Among 10 crystals of space group I-4m2 that contain oxygen, we look for one with a band gap of 2.24 eV within 0.06 eV, calculating candidates one at a time with PBE in the unnamed plane-wave code.

The volume per atom of each candidate, known from earlier calculations, is listed below.

| candidate | volume per atom (Å³) |
|---|---|
| Mg2ZnO3 | 12.3 |
| NiGe3O4 | 22.5 |
| Zn3S2O | 17.2 |
| La2O3 | 17.2 |
| Zn2Cd3O5 | 14.9 |
| MgZn2O3 | 12.3 |
| Bi2Te2O | 39.5 |
| Zn5S3O2 | 16.6 |
| TaNbO | 17.8 |
| La2NbO5 | 14.3 |

Among crystals of space group I-4m2 that contain oxygen, a larger volume per atom has mostly gone with a smaller band gap in earlier results. The choice is guided by this.

We start with Zn5S3O2, whose band gap comes out as 0.84 eV.

This is too low, so a crystal with a smaller volume per atom follows: Mg2ZnO3 (12.3 Å³), which gives 2.24 eV.

It is thus the crystal sought, identified after two runs.